Here the mean nearest-neighbour distance of Ga3SbAs2 (Imm2) should come out at 2.47 Å, within 0.01 Å. The unknown is the biaxial strain in the (100) plane. We search for it with PBE runs in VASP. Runs are only possible at -3, -2, -1 and 0 %.

The first run is at 0 %. It gives 2.52 Å.

The result so far is too high. Physics gives a guide here: stretching a crystal usually moves its atoms apart. Following it, we choose -1 % and obtain 2.50 Å.

The value moved towards the target but did not reach it. So we carry on to -2 %. It gives 2.49 Å.

Closer, but not there yet. Going further, to -3 %, gives 2.47 Å.

This is within the tolerance, so the search ends.